I search for the biaxial strain in the (001) plane that gives LiF (rock salt) a density of 2.71 g/cm³ (tolerance 0.01 g/cm³), calculating with PBEsol in VASP 6.6.1. The settings available to me are -1.6, -0.8, 0, +0.8 and +1.6 %, and no others.

The first setting I try is 0 %. Result: 2.69 g/cm³. The value so far is too low. Since stretching a crystal usually lowers its density, I moved to −1.6 %, which gives 2.74 g/cm³. Drawing a straight line through the last two results, I expect the target near −0.64 %. I run the closest setting, −0.8 %, and get 2.71 g/cm³. That is inside the tolerance, and I need no further runs.

Table of all runs so far, in the order made:

| strain (%) | density (g/cm³) |
|---|---|
| 0 | 2.69 |
| −1.6 | 2.74 |
| −0.8 | 2.71 |